Which of 10 crystals that contain yttrium has a band gap of 0.5 eV, within 0.1 eV? The band gap is calculated with PBEsol in Quantum ESPRESSO, one candidate at a time.

Earlier calculations give the formation energy of each candidate:

| candidate | structure | formation energy (eV/atom) |
|---|---|---|
| YInMoSiS8 | I-4m2 | -0.67 |
| La4Y2O9 | R3 | -3.51 |
| YCuO2 | P6_3/mmc | -2.43 |
| Y2In3N5 | I4/mmm | -0.67 |
| Y2Hf3PC4 | R3m | -0.81 |
| Y2Sc2AlGaN6 | C2 | -1.43 |
| Y2Sc3N5 | R-3m | -1.96 |
| YCuSO | R3m | -1.95 |
| YAl2InN4 | Pmmm | -0.77 |
| YScGa2N4 | P4mm | -1.00 |

Earlier results for crystals that contain yttrium show that those with a higher formation energy mostly have a smaller band gap. This guides the choice.

First up: YCuSO, with a band gap of 1.0 eV.

Above target, so the search moves to a higher formation energy: Y2Sc2AlGaN6 at -1.43 eV/atom gives 0.7 eV.

Drawing a straight line through the last two points suggests a formation energy of roughly -1.08 eV/atom, so YScGa2N4 (-1.00 eV/atom) is next. It gives 0.4 eV.

That matches the target of 0.5 eV, so this is the crystal the search was looking for. Total: three runs.